**Locating the strain along [001] under uniaxial stress at which TiO2 (I4_1/amd) attains a prescribed transverse strain**

We ask what strain along [001] under uniaxial stress brings the transverse strain of TiO2 (I4_1/amd) to -0.39 %, allowing a deviation of 0.07 %. The answer is sought through calculations with PBEsol in Quantum ESPRESSO. At our disposal are runs at the settings -2.4, -1.2, +1.2 and +2.4 % and at no others, and it is within this set that the answer has to be found.

A first calculation at -1.2 % yields 0.35 %. It is known that a crystal that is stretched in one direction usually shrinks across it. With the current value too high, this fixes the side on which the search must continue, and the run with +2.4 % returned -0.71 %.

The last two runs, joined by a straight line, suggest that the target is reached at about +1.3 %. We therefore take +1.2 %, the nearest setting, and obtain -0.35 %. This lies within the tolerance, and the search ends here.